Finding the right change in volume per atom among chlorine-doped crystals

We looked among 8 chlorine-doped crystals for one whose change in volume per atom came to 0.4 %, within 0.1 %, calculating one candidate after another with PET-MAD-S 1.6 in UPET. The distance to the site's neighbours of the candidates had been calculated before, and the values appear in the table below.

```
candidate    crystal structure                      defect  mean distance to neighbours (Å)
Zr3CN2                   P-3m1  Cl-doped, cell of 24 atoms                           2.5332
TaNbCN                     R3m  Cl-doped, cell of 28 atoms                           2.5551
MgZnAl4O8                F-43m  Cl-doped, cell of 28 atoms                           2.3300
Cd7HgTe2Se6               Amm2  Cl-doped, cell of 32 atoms                           2.8408
Hf2TiCN2                  P3m1  Cl-doped, cell of 24 atoms                           2.4326
ZnCdTe2                   P3m1  Cl-doped, cell of 36 atoms                           2.8551
Ti5WC6                    C2/m  Cl-doped, cell of 36 atoms                           2.4420
Ta3S5                       P1  Cl-doped, cell of 32 atoms                           2.5334
```

The choice of candidates drew on a pattern seen earlier in chlorine-doped crystals: where the distance to the site's neighbours was larger, the change in volume per atom was mostly smaller. The search began with Cl-doped TaNbCN, which gave 3.2 %. The value was too high, pointing to a larger distance to the site's neighbours. The next candidate, Cl-doped Cd7HgTe2Se6 with 2.8408 Å, gave 0.4 %. This crystal met the target, and the search ended there.